The question here is at which biaxial strain in its plane the mean nearest-neighbour distance of LaI2 (single layer) reaches 3.3785 Å, within 0.0020 Å. We answer it with MACE-MPA-0 calculations in MACE. The list of possible settings is short: 0, +0.8, +1.6 and +3.2 %. Nothing outside that list can be run.

A first run at +1.6 % gives 3.3889 Å.

The result is too high. It helps to recall that stretching a crystal usually moves its atoms apart. Following that, we try +0.8 %, which gives 3.3775 Å.

That is within the tolerance, and the search stops after two runs.